### Screening crystals of three elements for a chosen maximum zone-centre phonon frequency without LO shift

The task: find which of 14 crystals of three elements reaches a maximum zone-centre phonon frequency without LO shift of 360 cm⁻¹, within 20 cm⁻¹, calculating one candidate at a time with PBE in VASP 6.6.1.

For all candidates the mean atomic mass is known beforehand:

| candidate | mean atomic mass (u) |
|---|---|
| Li8Se3O (Pm-3m) | 25.70 |
| CaCd2Sb2 (P-3m1) | 101.68 |
| YTaO4 (Cmmm) | 55.64 |
| Cs4SnS4 (P-43m) | 86.51 |
| AgHgO (P4/mmm) | 108.15 |
| Al3CuPt (P3m1) | 67.91 |
| MgTiO3 (P4mm) | 24.03 |
| TaVN2 (P-3m1) | 64.98 |
| Zn4Te3Se (P3m1) | 90.41 |
| Al3NiCu (P3m1) | 40.64 |
| ScGa3O6 (P-3m1) | 35.01 |
| AlCoCu (P3m1) | 49.82 |
| MnAuSi (half-Heusler) | 93.33 |
| Fe3Co2Ni (P4/mmm) | 57.35 |

Earlier results for crystals of three elements show that those with a higher mean atomic mass mostly have lower values of maximum zone-centre phonon frequency without LO shift. This guides the choice.

The first candidate is AlCoCu, with a maximum zone-centre phonon frequency without LO shift of 319 cm⁻¹. The value is too low, so Al3NiCu is tried next for its lower mean atomic mass of 40.64 u. It gives 373 cm⁻¹. That meets the target of 360 cm⁻¹, and the search stops after two runs.